## Search over biaxial strain in the (001) plane for a target density in ZrO2 (P4_2/mnm)

At what biaxial strain in the (001) plane does the density of ZrO2 (P4_2/mnm) come to 5.088 g/cm³, within 0.010 g/cm³? To answer this, we carried out rigid-ion Morse calculations with LAMMPS. Only the settings 0, +1.2, +2.4 and +3.6 % are accessible in these calculations.

The search begins at 0 %, with a result of 5.331 g/cm³. At this point the value is too high. It is known that stretching a crystal usually lowers its density. Following this, we chose +2.4 %, which gives 5.171 g/cm³. Fitting a straight line to the last two points gives an estimate of about +3.6 %. The next run is at the nearest available setting, +3.6 %, and gives 5.090 g/cm³. The result falls within the tolerance, which completes the search after three runs.

To make the procedure easier to follow, the runs described above are listed here in the order they were made.

```
strain (%)  density (g/cm³)
0                     5.331
2.4                   5.171
3.6                   5.090
```